The aim of this search is the strain along [0001] under uniaxial stress that brings the density of Cd2SiGeO6 (R3) to 6.118 g/cm³ within 0.005 g/cm³. All runs use PET-OMat-S in UPET. I can only run calculations at the following settings: 0, +0.8, +1.6 and +2.4 %.

At 0 % I get 6.181 g/cm³. The value so far was too high. Since stretching a crystal usually lowers its density, I moved to +0.8 %, on the side this points to, and obtained 6.152 g/cm³. A straight line through the last two runs reaches the target at about +1.74 %. The nearest available setting is +1.6 %, which gives 6.120 g/cm³. Since this is within the tolerance, no further runs were needed.